At which biaxial strain in the (001) plane does the density of Zr2WMoN4 (Cm) reach 9.95 g/cm³, within 0.01 g/cm³? To answer this I ran calculations with PBEsol in VASP 6.6.1. Only the settings -1, -0.5, 0, +0.5 and +1 % can be run, and no values in between.

The calculation at +1 %, the first of the series, gave 9.73 g/cm³.

With the result too low, I relied on the fact that stretching a crystal usually lowers its density. That points towards +0.5 %, which gave 9.79 g/cm³.

A linear estimate based on the last two runs gives about −0.83 %, so I took the nearest available setting, −1 %. It gave 9.99 g/cm³.

A linear estimate from the last two runs places the target at about −0.70 %. I ran the nearest available setting, −0.5 %, and obtained 9.93 g/cm³.

I was not able to find a setting that reaches the target. The results for −1 % and −0.5 %, which are adjacent among the available settings, bracket 9.95 g/cm³ without either being within the tolerance. The closest result is that of −0.5 %, 9.93 g/cm³. On a straight line between the two, the target would be reached at about −0.67 %.